The biaxial strain in the (0001) plane is adjusted until the mean nearest-neighbour distance of Zn3Cd2SeS4 (R3m) lies within 0.0010 Å of 2.3761 Å. Each run uses PBEsol as implemented in VASP. Each calculation must use one of the settings -3.6, -2.4, -1.2 and 0 %. Settings outside this list are not available.

At -3.6 %, the result is 2.3662 Å. It is known that stretching a crystal usually moves its atoms apart. With the current value too low, this fixes the side on which the next setting lies. The run at -2.4 % gave 2.3730 Å. The change was in the right direction but insufficient. The search continues at 0 %, which yields 2.3853 Å. Since the results at -2.4 % and 0 % bracket the target, -1.2 % is chosen next. It yields 2.3793 Å. The target of 2.3761 Å lies between the results for -2.4 % and -1.2 %. These two settings are neighbours among those available. Neither result lies within the tolerance. The closer of the two is -2.4 %, with 2.3730 Å. A straight line between the two results reaches the target at about -1.8 %.